Here we search for the biaxial strain in the (001) plane that brings the volume per atom of HfTiO4 (I-4m2) to 12.91 Å³, to within 0.02 Å³. Each trial is a calculation with PET-OMat-S in UPET. Only -1, 0, +1 and +2 % are available as settings for the runs, and any answer must be chosen from among them.

Our first calculation, at +1 %, yields 13.03 Å³.
Because the current value is too high, we need to push it the other way. Here a basic physical fact helps: stretching a crystal usually gives it more volume. Following it, we choose 0 % and obtain 12.94 Å³.
We moved the right way, but the target has not been reached yet. The next run, further on at -1 %, gives 12.85 Å³.
The search stops at this point because the target 12.91 Å³ falls between the results of the neighbouring settings -1 % and 0 %, and both lie outside the tolerance. The closer one is 0 %, giving 12.94 Å³. Interpolating along a straight line between the two results places the target at about -0.3 %.